At which biaxial strain in the (0001) plane does the band gap of Al4GaInSb6 (P3m1) reach 0.53 eV, within 0.01 eV? This section answers the question with r2SCAN+D3(BJ) calculations in GPAW. The crystal structures used in these calculations had previously been relaxed with PBE. Calculations are available only at -0.8, 0, +0.8 and +1.6 %.

Beginning at 0 %, the calculation returns 0.49 eV.

A value below the target after one run leaves the direction open, so the next run is placed at −0.8 %. The result is 0.55 eV.

Between −0.8 % and 0 % no further setting is available, and neither of their results lies within the tolerance of the target value. The target, 0.53 eV, would be reached at about −0.53 % on a straight line between them. The closest result is that of −0.8 %, 0.55 eV.